Biaxial strain in the (0001) plane required for a target strain normal to the plane in Si5SnC6 (R3)

Goal: a strain normal to the plane of 0.243 % for Si5SnC6 (R3), within 0.050 %, set by biaxial strain in the (0001) plane. All runs are MACE-MPA-0 calculations in MACE. The available settings are limited to -1.6, -0.8, +0.8 and +1.6 %. No other values can be run.

A first calculation at +1.6 % yields -0.488 %.

The current value is too low, and a crystal that is stretched in a plane usually gets thinner across it. The search therefore moves to -0.8 %. The result there is 0.254 %.

With this result inside the tolerance, the search ends. It took two runs.

By interpolation, the setting for exactly 0.243 % is about -0.764 %.